To find the pressure giving NiCuRu (Imm2) a Fermi velocity of 2.06 ×10⁵ m/s (tolerance 0.01 ×10⁵ m/s), a series of rev-vdW-DF2 calculations was run in CP2K. Only the settings 0, 2.5, 5, 7.5 and 10 GPa can be run.

The search starts at 0 GPa, with a result of 2.02 ×10⁵ m/s.

Starting from an end setting gave a result that is too low. The search therefore proceeds in the one direction left open, to 2.5 GPa, where the result is 2.04 ×10⁵ m/s.

A straight line through the last two points meets the target at about 5.0 GPa, so the next run is at 5 GPa, the nearest available setting. It gives 2.06 ×10⁵ m/s.

This is within the tolerance, and the search ends.

A complete list of the runs, in order of execution, follows.

```
pressure (GPa)  mean Fermi velocity (×10⁵ m/s)
0                                         2.02
2.5                                       2.04
5                                         2.06
```